Which of 10 crystals that contain beryllium has a density of states near the Fermi level of 0.356 states/eV per atom, within 0.020 states/eV per atom? The candidates are calculated one by one with PBEsol in GPAW 26.7.0. The calculations were performed on structures relaxed beforehand with PBE. Prior to the search, the mean atomic mass of each candidate is known. These values are given below.

```json
[
  {"candidate": "CaTiBePb2", "structure": "P4/nmm", "mean atomic mass (u)": 102.3},
  {"candidate": "Be3GaBi2P", "structure": "P-6m2", "mean atomic mass (u)": 78.0},
  {"candidate": "Be3TlBi2P", "structure": "P-6m2", "mean atomic mass (u)": 97.2},
  {"candidate": "Be3AlBi2P", "structure": "P-6m2", "mean atomic mass (u)": 71.9},
  {"candidate": "Be3InBi2P", "structure": "P-6m2", "mean atomic mass (u)": 84.4},
  {"candidate": "TiBeB", "structure": "P-6m2", "mean atomic mass (u)": 22.6},
  {"candidate": "SrTiBePb2", "structure": "P4/nmm", "mean atomic mass (u)": 111.8},
  {"candidate": "BeNiO2", "structure": "P3m1", "mean atomic mass (u)": 24.9},
  {"candidate": "Be2GeC", "structure": "P6_3/mmc", "mean atomic mass (u)": 25.7},
  {"candidate": "Be5Pd", "structure": "F-43m", "mean atomic mass (u)": 25.2}
]
```

Earlier results for crystals that contain beryllium show that those with a higher mean atomic mass mostly have a higher density of states near the Fermi level. This guides the choice of candidates. The first candidate is Be3AlBi2P, whose density of states near the Fermi level comes out as 0.241 states/eV per atom. With the value too low, Be3TlBi2P is chosen next for its higher mean atomic mass of 97.2 u. Its result is 0.360 states/eV per atom. Having reached the target after two runs, the search ends with this crystal.